Target: a density of 4.828 g/cm³ (within 0.020 g/cm³) for LiNbO3 (R3c). The biaxial strain in the (11-20) plane is varied and each setting is calculated with PET-MAD-S 1.6 in UPET 0.3.1. Calculations are available only at -2.4, -1.2, 0, +1.2 and +2.4 %.

First run: +1.2 %, giving 4.584 g/cm³. The last result is too low. As stretching a crystal usually lowers its density, the next candidate is 0 %, whose run gives 4.661 g/cm³. A straight line through the last two runs reaches the target at about -2.6 %. The nearest available setting, -2.4 %, gives 4.817 g/cm³. This value is close enough to 4.828 g/cm³, so no further runs are needed. Total: three runs.